Choosing the biaxial strain in the (0001) plane that gives MnNiAs2 (P-3m1) its target mean nearest-neighbour distance

Problem: at which biaxial strain in the (0001) plane does the mean nearest-neighbour distance of MnNiAs2 (P-3m1) reach 2.4516 Å, to within 0.0020 Å? This is answered by calculations with PBE in VASP. We may carry out runs at -3.6, -2.4, -1.2 and 0 % and at no intermediate or additional settings.

At −3.6 % the result is 2.4222 Å. The current result is too low. Given that stretching a crystal usually moves its atoms apart, −2.4 % is the sensible next choice, and it yields 2.4310 Å.

A straight line through the two latest results meets the target near +0.4 %, so the next run is at 0 %: 2.4526 Å. The result agrees with the target of 2.4516 Å within the tolerance, so no further runs are needed.